The gap between filled and empty levels of Ta2O5 (Cmmm) as a function of share of Ta replaced by Bi

At which share of Ta replaced by Bi does the gap between filled and empty levels of Ta2O5 (Cmmm) come to 1.22 eV, within 0.08 eV? We answer this with PBEsol calculations in CP2K. Calculations are available only at 0, 8.33, 12.5 and 25 %.

Starting at 25 %, we obtain 0.50 eV.

Because the first run, at the end of the range, produced a value below the target, the search continued on the only side left. The run at 12.5 % gave 0.76 eV.

The direction was correct but the step too small. The run at 0 %, beyond the last one, yields 2.13 eV.

The linear estimate from the last two runs places the target near 8.3 %. We run at 8.33 %, the closest available setting, and obtain 1.21 eV.

The result meets the target of 1.22 eV within the tolerance, ending the search after four runs.